The question now is at which strain along [111] under uniaxial stress the minimum optical phonon frequency of SrTiO3 (cubic perovskite) reaches 165.4 cm⁻¹, to within 0.6 cm⁻¹. I answer it with rigid-ion Morse calculations in LAMMPS. The runs I have available cover 0, +0.5, +1 and +1.5 % and nothing in between.

Starting at 0 %, I find 169.3 cm⁻¹. My first run used a setting at one end of the range, and the value came out too high. That leaves settings on one side only, so I try +0.5 % next, which gives 165.2 cm⁻¹. This is near enough to 165.4 cm⁻¹, and the search is finished. An interpolation between the runs puts the exact value of 165.4 cm⁻¹ at about +0.476 %.